Here the target is a mean nearest-neighbour distance of 2.134 Å for ZnCdO2 (P4/mmm), within 0.002 Å, and the quantity we vary is the thickness of a film with (110) faces. Calculations are done with r2SCAN in the unnamed code. Keep in mind that calculations are available only at 4.6, 6.9, 9.2 and 11.5 Å, so the answer has to be one of these settings.

The first run, at 11.5 Å, gives 2.179 Å. Result of the first run, at an extreme setting: too high. Settings on one side are therefore excluded, and 9.2 Å is run next. It gives 2.163 Å.

Continuing in the same direction to 6.9 Å, we find 2.160 Å. The last step went the right way but not far enough, so we go further, to 4.6 Å. This gives 2.135 Å. This meets the target of 2.134 Å within the tolerance, so no further runs are needed.